For Ag5BrCl4 (C2/m), the strain normal to the plane is to be brought to -4.577 %, within 0.500 %, by varying the biaxial strain in the (001) plane. Calculations with PBEsol in VASP 6.6.1 supply the values. Runs can be performed at -3, -1.5, +1.5 and +3 % and at no other settings.

A first calculation at -3 % yields 4.632 %. So far the result is too high. It is known that a crystal that is stretched in a plane usually gets thinner across it. The search therefore moves to -1.5 %, which gives 2.313 %. A linear estimate from the last two results puts the target near +3.0 %. The closest setting available, +3 %, gives -4.389 %. With -4.389 % at +3 %, the requirement is satisfied. In total, three runs were made.